Among 15 crystals of the Cu3Au type, one with a transverse speed of sound of 2.936 km/s (tolerance 0.070 km/s) is sought. Candidates are calculated one after the other with PET-OMat-S in UPET 0.3.1.

Previous calculations have established the volume per atom of each candidate. These values are collected here.

| candidate | volume per atom (Å³) |
|---|---|
| ScAl3 | 17.3 |
| LaGa3 | 22.5 |
| FeCo3 | 11.1 |
| CoAu3 | 16.5 |
| YPd3 | 17.6 |
| Cu3Pt | 12.8 |
| ScIn3 | 23.5 |
| Mg3In | 22.6 |
| CuAu3 | 16.5 |
| CuPd3 | 14.5 |
| FeIr3 | 13.9 |
| Ni3Pt | 12.1 |
| ScGa3 | 17.5 |
| ThBi3 | 30.8 |
| Ac3La | 43.0 |

In earlier results for crystals of the Cu3Au type, crystals with a larger volume per atom were mostly found to have a lower transverse speed of sound. This is taken into account when selecting the next candidate.

We start with CoAu3, which gives 1.121 km/s.

This is too low, so a crystal with a smaller volume per atom is next: FeCo3, whose volume per atom is 11.1 Å³. It gives 2.952 km/s.

This crystal therefore meets the requirement, which completes the search.